We require a crystal, from 11 crystals that contain titanium, whose density of states near the Fermi level is 0.478 states/eV per atom (tolerance 0.030 states/eV per atom). Each candidate is calculated in turn with the unnamed code at the PBEsol level.

Values of volume per atom from earlier calculations are available for all candidates and are given here.

```
candidate     structure  volume per atom (Å³)
TiCo2Ge         Heusler                  12.0
Ti2AlN              R3m                  12.9
ZrTiC2             R-3m                  11.3
Ti2RuMo          P4/mmm                  14.7
Ti2GaC             R-3m                  13.3
TiWCN            P4/mmm                   9.8
Ti2Co      antifluorite                  15.6
MgTi             P4/mmm                  18.7
TiAl2Ru3         P4/mmm                  13.5
Ti3Cu2           I4/mmm                  14.4
Ti3Co4Cu           R-3m                  12.0
```

The selection draws on earlier results for crystals that contain titanium, in which a larger volume per atom has mostly been accompanied by a higher density of states near the Fermi level.

Starting with TiAl2Ru3, the density of states near the Fermi level comes out at 0.653 states/eV per atom.

Being too high, this points towards a smaller volume per atom. The candidate TiCo2Ge, with a volume per atom of 12.0 Å³, gives 0.423 states/eV per atom.

This is below the target, so a crystal with a larger volume per atom was chosen next: Ti2AlN, whose volume per atom is 12.9 Å³. It gives 0.466 states/eV per atom.

That identifies the crystal sought. The search is complete after three runs.